Finding a target longitudinal speed of sound among crystals that contain tantalum

Which of these 16 crystals that contain tantalum has a longitudinal speed of sound of 5.4 km/s, to within 0.1 km/s? We find out by calculating candidates one after another with PET-MAD-S 1.6 in UPET. We already have the mean atomic mass for all candidates, as shown in the table.

\begin{tabular}{lr}
\hline
candidate & mean atomic mass (u) \\
\hline
Ta5VN6 (P-6) & 86.6 \\
Ta4AlTe4Se4 (F-43m) & 121.3 \\
TiTaSi2Ge2 (C2) & 71.7 \\
TaC (zinc blende) & 96.5 \\
HfTaC2 (C2/m) & 95.9 \\
TiTaS2 (Imm2) & 73.2 \\
HfTa2SiC4 (P3m1) & 77.1 \\
HfTaSi (Pnma) & 129.2 \\
Ta5NbN6 (Cm) & 90.1 \\
ZrTaSi2Ge2 (C2) & 78.9 \\
Ta2SiC (Pmm2) & 100.5 \\
HfTaNb2N4 (P3m1) & 75.2 \\
TaNbO4 (Pmn2\_1) & 56.3 \\
TiTaSi2 (Pmmm) & 71.2 \\
TaNb3As2P2 (Cm) & 83.9 \\
TiTaMo4 (Cmmm) & 102.1 \\
\hline
\end{tabular}

The choice is guided by earlier results for crystals that contain tantalum, where a higher mean atomic mass usually came with a lower longitudinal speed of sound.

1. Our first run is on TaNbO4, which gives 6.5 km/s.
2. Too high. Next is ZrTaSi2Ge2, whose mean atomic mass is higher at 78.9 u, and it gives 5.7 km/s.
3. Linear estimate from the last two results: a mean atomic mass of about 87.4 u. Among the candidates left, Ta5VN6 is closest (86.6 u) and gives 6.1 km/s.
4. That went the wrong way. Ta5VN6 does not follow the rule of thumb, which tells us mean atomic mass is not all that counts. On with the search. Since the value is too high, we try TiTaMo4, which has a higher mean atomic mass of 102.1 u. Result: 5.3 km/s.

That matches the target of 5.4 km/s, and the search ends with this crystal.